The task is to find, among 9 crystals that contain tin, one whose minimum direct gap is 0.99 eV, within 0.05 eV. I calculate candidates one by one with PBEsol in VASP 6.6.1. The formation energy of each candidate is known from earlier calculations and appears in the table below.

| candidate | structure | formation energy (eV/atom) |
|---|---|---|
| SiGe2SnO8 | Pm | -1.974 |
| Ge4SnC | P2_1 | 0.293 |
| Sc2SnPbO6 | Pmm2 | -2.075 |
| Hf2SiSnO8 | Immm | -2.874 |
| GeSnO4 | Pmn2_1 | -1.736 |
| SnPbO3 | Pca2_1 | -1.487 |
| Zr2HfSnSe2O6 | Fmm2 | -2.493 |
| SrTi2SnO6 | Amm2 | -2.824 |
| Sr2SnO4 | I4/mmm | -2.497 |

Among crystals that contain tin, a higher formation energy mostly goes with a smaller minimum direct gap, according to earlier results. That guides which candidate I try.

First comes Zr2HfSnSe2O6. Its minimum direct gap is 1.58 eV. That is too high, so I take a crystal with a higher formation energy next: GeSnO4, whose formation energy is -1.736 eV/atom. It gives 0.97 eV. That is within the tolerance, so this is the crystal the search was for.